Using GPAW 26.7.0 with PBE0@PBE, we search for the thickness of a film with (010) faces at which the minimum direct gap of MgSiN2 (Pna2_1) equals 5.313 eV to within 0.010 eV. We take the crystal structures as relaxed earlier with PBEsol. Calculations can be run only at the settings 6.5, 9.7, 12.9 and 16.2 Å.

Our starting point is 12.9 Å. There the result is 5.280 eV.

That lies below the target. To see which direction helps, we add a run at 6.5 Å, and obtain 5.068 eV.

That took us further from the target, so we try 16.2 Å instead, on the other side, and obtain 5.318 eV.

Since this falls within the tolerance, the search ends after three runs.